### The biaxial strain in the (10-10) plane that gives InAgO2 (R-3m) a chosen density

The search varies the biaxial strain in the (10-10) plane until the density of InAgO2 (R-3m) matches 7.313 g/cm³ within 0.010 g/cm³, using PBEsol in the unnamed plane-wave code. Runs are possible at -3.6, -2.4, -1.2 and 0 % only.

The initial setting is 0 %, and the result is 7.225 g/cm³.

The value so far is too low. Since stretching a crystal usually lowers its density, the search moves to -1.2 %, which gives 7.316 g/cm³.

This meets the target: -1.2 % gives 7.316 g/cm³, after two runs.